**Electron affinity among films that contain magnesium**

The aim is to find, among 11 films that contain magnesium, one with an electron affinity of 3.41 eV within 0.10 eV. Candidates are calculated one after the other with r2SCAN+rVV10 in VASP. Structural relaxation was done separately, with PBE, before these calculations.

Earlier calculations give the band gap for every candidate, as shown in the following table.

| candidate | crystal structure | film | band gap (eV) |
|---|---|---|---|
| MgTi2O5(001) | Cmcm | 5.1 Å | 3.2 |
| MgZnO2(11-20) | P3m1 | 9.9 Å | 2.5 |
| MgO(001) | rock salt | 8.5 Å | 4.1 |
| Mg2BeCd2Te5(11-20) | R3m | 4.5 Å | 2.9 |
| MgSiP2(010) | Pna2_1 | 8.1 Å | 1.8 |
| MgS(10-10) | P6_3mc | 10.5 Å | 0.7 |
| KMgSb(100) | P4/nmm | 19.4 Å | 1.4 |
| MgZrN2(11-20) | R-3m | 4.8 Å | 0.2 |
| Mg2Sn(111) | antifluorite | 11.8 Å | 0.4 |
| MgSiO3(0001) | R-3 | 9.1 Å | 4.7 |
| Sr2MgB2O6(100) | C2/m | 12.0 Å | 3.9 |

The choice is guided by earlier results for films that contain magnesium, in which a larger band gap mostly coincides with a smaller electron affinity.

We start with Sr2MgB2O6(100), which gives 0.78 eV. The result falls short of the target. The next candidate therefore has a smaller band gap: Mg2Sn(111) (0.4 eV), which gives 3.07 eV. Below the target, the search moves to a smaller band gap and takes MgZrN2(11-20) (0.2 eV). This gives 3.39 eV. This crystal satisfies the tolerance and is the one looked for, and the search concludes after three runs.